## Biaxial strain in its plane needed for a given film height of Sb2Te2S (single layer)

This search looks for the biaxial strain in its plane at which Sb2Te2S (single layer) has a film height of 7.63 Å, within 0.03 Å. Each run uses PBE in VASP. Runs are available only at -2.4, -1.2, 0, +1.2 and +2.4 %.

The first run, at 0 %, gives 7.27 Å. The result is too low. To learn the direction, a second run is made at −2.4 %. It gives 7.64 Å.

This is within the tolerance of the target, so the search stops. Interpolation between the runs puts an exact 7.63 Å at about −2.34 %.